The target is a formation energy of -0.46 eV/atom, within 0.10 eV/atom, among 11 crystals of space group C2. Each candidate's formation energy is calculated in turn with PBE in VASP 6.6.1. For each candidate, the volume per atom is known from previous calculations:

| candidate | volume per atom (Å³) |
|---|---|
| BiSbTe3 | 35.847 |
| Lu2Y2S3O3 | 20.270 |
| HfSi2O6 | 16.201 |
| Ga3In2Sb5 | 32.486 |
| Al2In2SbAs2P | 27.050 |
| TiTa2Si4Ge2 | 15.079 |
| HfCoNiSi2 | 13.492 |
| Sr5Zr3Si8 | 23.823 |
| GaTlTeSe | 31.258 |
| GeSnO4 | 20.547 |
| Lu2Y2S5O | 22.624 |

The choice of candidates rests on earlier results for crystals of space group C2: those with a larger volume per atom mostly have a higher formation energy. For HfSi2O6, the first candidate, the result is -2.99 eV/atom. Below the target. Ga3In2Sb5 has a larger volume per atom, 32.486 Å³, and gives -0.14 eV/atom. A straight line through the last two results puts the target at a volume per atom of about 30.658 Å³. Of those left, GaTlTeSe comes nearest (31.258 Å³), and it gives -0.27 eV/atom. Since the value is too high, the next choice is Al2In2SbAs2P, whose volume per atom is smaller at 27.050 Å³. The result is -0.31 eV/atom. That is too high, so the next candidate has a smaller volume per atom: Sr5Zr3Si8, at 23.823 Å³. It gives -0.39 eV/atom. So this crystal is the one that was wanted, and no further candidates need to be checked.